Using VASP with LDA, we calculate the surface energy of 12 films that contain molybdenum one by one until one comes to 3.78 J/m², within 0.10 J/m². For each candidate, the mean nearest-neighbour distance is known from earlier calculations and is shown below.

| candidate | crystal structure | film | mean nearest-neighbour distance (Å) |
|---|---|---|---|
| RbFeMo2O8(10-10) | P-3m1 | 4.9 Å | 1.7804 |
| W2Mo(110) | Cmme | 6.4 Å | 2.5918 |
| WMoSi4(100) | C2/m | 11.7 Å | 2.5368 |
| MoSiGe(110) | I4mm | 11.4 Å | 2.5544 |
| MoSnO4(100) | Cmmm | 9.9 Å | 1.9833 |
| Li2ZrMoO6(11-20) | R-3 | 7.6 Å | 1.8622 |
| MoSi2(0001) | P6_222 | 8.8 Å | 2.4746 |
| MoN(10-10) | NiAs type | 5.0 Å | 2.0567 |
| TaMo4(110) | I4/m | 5.0 Å | 2.5286 |
| ZrMo2N3(10-10) | P6_322 | 13.0 Å | 2.1252 |
| TaWMo(100) | Fmm2 | 7.9 Å | 2.5943 |
| NbWMo(010) | Fmm2 | 6.7 Å | 2.6957 |

In earlier results for films that contain molybdenum, the mean nearest-neighbour distance and the surface energy mostly rose together, with a larger mean nearest-neighbour distance matching a higher surface energy. This informs which candidate comes next.

1. The first result, for ZrMo2N3(10-10), is 2.58 J/m².
2. Since the value is below the target, we turn to TaMo4(110), with a larger mean nearest-neighbour distance of 2.5286 Å. It returns 3.61 J/m².
3. A linear estimate from the last two results gives a mean nearest-neighbour distance of about 2.5952 Å. The closest remaining candidate is TaWMo(100), at 2.5943 Å, which yields 3.90 J/m².
4. A straight line through the last two results puts the target at a mean nearest-neighbour distance of about 2.5671 Å. Of the remaining candidates, MoSiGe(110) comes nearest (2.5544 Å), and it gives 2.27 J/m².
5. The value is short of the target, so we pick W2Mo(110), whose mean nearest-neighbour distance is larger at 2.5918 Å. The calculation gives 3.83 J/m².

The result is close enough to 3.78 J/m², and this crystal completes the search.